The task was to find which of 12 crystals that contain nitrogen had a longitudinal speed of sound of 7.088 km/s, within 0.100 km/s. The longitudinal speed of sound was calculated with PET-OMat-S in UPET for one candidate at a time. Earlier calculations had given the volume per atom for every candidate. The values were as follows.

```
candidate	volume per atom (Å³)
ZrN (rock salt)	12.13
TiVN2 (P4/mmm)	9.22
NbN (I4_1md)	11.12
Hf3SiN4 (Pm-3m)	11.53
TiNb2CN2 (Amm2)	10.90
Ta3NbN4 (Imm2)	10.79
TiCrCN (Cm)	9.41
HfTi3N2 (Amm2)	13.24
RuAsN (Pmn2_1)	12.76
TaMoN (R3m)	12.80
TaNbN2 (P-6)	11.69
ZrHfCrN3 (P3m1)	10.80
```

Previous results for crystals that contain nitrogen pointed to a lower longitudinal speed of sound in those with a larger volume per atom, and this served as the guide for the search.

1. The calculation for the first candidate, TiNb2CN2, gave 8.364 km/s.
2. With the result too high, we chose ZrN, whose volume per atom of 12.13 Å³ was larger. Its calculation gave 7.554 km/s.
3. Drawing a straight line through the last two results gave a volume per atom of about 12.84 Å³ for the target. We chose TaMoN, whose volume per atom of 12.80 Å³ was nearest among those left, and obtained 5.278 km/s.
4. With the result too low, we chose RuAsN, whose volume per atom of 12.76 Å³ was smaller. Its calculation gave 6.853 km/s.

The search was closed after four runs without a result. Judging by the computed values and the rule used to choose candidates, the wanted volume per atom lay between 12.13 Å³ and 12.76 Å³. None of the untried candidates had a volume per atom in that interval. RuAsN's value of 6.853 km/s was the closest one reached.